Here we search 12 crystals of space group I4/mmm for one whose density comes to 9.033 g/cm³ within 0.200 g/cm³. Calculations with PBEsol in VASP 6.6.1 are run for one candidate at a time.

We do not need to calculate the mean atomic mass, because it is already known for all candidates, and the table lists it.

| candidate | mean atomic mass (u) |
|---|---|
| TiNbSi4 | 42.2 |
| TaSi2 | 79.0 |
| AlFeCoNi | 50.1 |
| AgSn3 | 116.0 |
| La2MgO4 | 52.3 |
| YbNi2Ge2 | 87.1 |
| Rb2Li2Br2O | 51.5 |
| NbVGa2Pb4O12 | 65.2 |
| In2FeF4 | 51.6 |
| NbGe2 | 79.4 |
| Sr3Ga2S6 | 54.1 |
| Nb3V2N5 | 45.1 |

A useful guide here comes from earlier results for crystals of space group I4/mmm. In these, a higher mean atomic mass is mostly found together with a higher density, and we chose candidates accordingly.

The first candidate is AlFeCoNi, and its density comes out as 7.402 g/cm³.

We need to bring the value up, so the next crystal should have a higher mean atomic mass. We pick NbVGa2Pb4O12 (65.2 u) and get 8.982 g/cm³.

This crystal fulfils the target of 9.033 g/cm³. It is the one we were looking for, found after two runs.